The goal is a crystal with a minimum direct gap of 0.99 eV, within 0.10 eV. The candidates are 11 films that contain oxygen. We compute them one after another with PBEsol in VASP. Previous calculations provide the mean nearest-neighbour distance for all candidates. The table below collects them.

```
candidate        crystal structure                   film  mean nearest-neighbour distance (Å)
GeSnO4(010)                   Cmmm                  6.6 Å                                1.925
AlGaO3(0001)                   R-3                  8.8 Å                                1.855
AlPO4(100)                     I-4                  7.6 Å                                1.582
Li3AlGa2O6(010)               C2/m                  8.6 Å                                1.934
LaCuSeO(100)                P4/nmm                  4.0 Å                                2.327
In2O3(001)                    C2/m                  6.6 Å                                2.149
NaMoO3F(010)                P2_1/m                  7.4 Å                                1.903
Cs2O(11-20)                   R-3m                 12.4 Å                                2.681
MgAs2O6(100)              P4_2/mnm                  4.5 Å                                1.779
Zr3S2O4(100)                     –  8 Å, S at the surface                                2.125
TaAlO4(100)                   C2/m                 11.6 Å                                1.865
```

Previous results on films that contain oxygen indicate that the minimum direct gap is mostly smaller where the mean nearest-neighbour distance is larger. The search relies on this trend.

We start with AlGaO3(0001), which gives 3.70 eV.

The result is too high. We therefore pick a crystal with a larger mean nearest-neighbour distance: Cs2O(11-20), at 2.681 Å. It gives 0.93 eV.

This crystal is therefore the one sought, and the search ends.